# Target mean nearest-neighbour distance in crystals that contain cadmium: a candidate search

Among 10 crystals that contain cadmium, one with a mean nearest-neighbour distance of 2.87 Å (within 0.03 Å) is sought. Candidates are calculated one after the other with MACE-MPA-0 in MACE.

The following table lists the mean atomic mass of the candidates, which is known beforehand.

| candidate | structure | mean atomic mass (u) |
|---|---|---|
| CdSi2 | R-3m | 56 |
| Cd2As2O7 | C2/m | 44 |
| AlCdNiCu | F-43m | 65 |
| CdPbS2 | P4/mmm | 96 |
| ZnCdGe2O4 | Pm | 48 |
| Ga4CdCuO8 | F-43m | 42 |
| CdNi3P | Pm-3m | 64 |
| In2Cd3SiO8 | Cm | 52 |
| Al2In2CdHgO8 | Pm | 52 |
| Zn4CdO5 | Imm2 | 45 |

For crystals that contain cadmium, earlier results show that a higher mean atomic mass mostly goes with a larger mean nearest-neighbour distance. This was used to guide the choice. Starting with CdNi3P, a value of 2.27 Å is found. To bring the result up, CdPbS2 was tried, having a higher mean atomic mass of 96 u. It gives 2.89 Å. The result lies within tolerance, so this is the crystal being searched for.